### Finding the biaxial strain in the (001) plane at which GaInP2 (P-4m2) reaches a given elastic constant C13

The task is to determine the biaxial strain in the (001) plane that brings the elastic constant C13 of GaInP2 (P-4m2) to 58.94 GPa, allowing a deviation of 0.40 GPa. Each run is a PBEsol calculation in Quantum ESPRESSO 7.5. Consider only -2, -1, 0, +1 and +2 %, since runs at any other setting are not possible here.

The first run, at +1 %, gives 54.35 GPa. The value is below the target, and a single point gives no direction. We therefore try 0 %, which gives 56.51 GPa.

From the last two runs, a linear estimate gives -1.1 %. The run at the nearest setting, -1 %, yields 58.74 GPa. The tolerance is satisfied, and the search is complete.

The following table lists each run in turn, from first to last.

| strain (%) | C13 (GPa) |
|---|---|
| 1 | 54.35 |
| 0 | 56.51 |
| -1 | 58.74 |